The aim is to find the share of Sb replaced by As at which the mean nearest-neighbour distance of YSb (rock salt) reaches 2.922 Å within 0.004 Å. Each run uses PBE in VASP. Only the settings 0, 33.3, 66.7 and 100 % are available for calculation.

At 100 %, the first run yields 2.913 Å. A value that is too low at the end of the range leaves only one direction open. This was the case for the first run. The next run used 33.3 %. The calculation gave 2.994 Å.

The runs at 33.3 % and 100 % lie on either side of the target. The next run, at 66.7 %, gives 2.922 Å. The deviation from 2.922 Å is within the tolerance. In total, the search took three runs.